Picking out a crystal of wanted Grüneisen parameter from crystals that contain cadmium

Among 11 crystals that contain cadmium, we look for a Grüneisen parameter of 1.37 within 0.05. Candidates are run one after another with PET-OMAD-S in UPET.

Earlier calculations give the shear modulus of each candidate, listed below.

\begin{tabular}{lrr}
\hline
candidate & structure & shear modulus (GPa) \\
\hline
MgCdSe2 & R-3m & 33.5 \\
CdGeN2 & R-3m & 72.7 \\
Zn2CdTeS2 & P3m1 & 22.5 \\
ZnCdTe2 & R3m & 18.1 \\
CaCd2As2 & P-3m1 & 29.6 \\
CdS & P6\_3mc & 16.4 \\
CdCl2 & Pnnm & 14.1 \\
Cd3TeSe2 & P-3m1 & 24.5 \\
SrCd2As2 & P-3m1 & 28.5 \\
BeCdTeSe & Pmm2 & 24.0 \\
ZnCd2S3 & Imm2 & 21.7 \\
\hline
\end{tabular}

Guiding the search is a trend seen earlier in crystals that contain cadmium, whose members with a higher shear modulus mostly show a larger Grüneisen parameter.

Starting from CdS, the calculated Grüneisen parameter is 0.33. The value lies below the target. Next is MgCdSe2, whose shear modulus of 33.5 GPa is higher, and it gives 1.86. A linear estimate based on the last two results gives a shear modulus of about 28.0 GPa. Of the remaining crystals, SrCd2As2 is closest at 28.5 GPa, and its result is 1.40. This crystal is the one sought, so the search ends after three runs.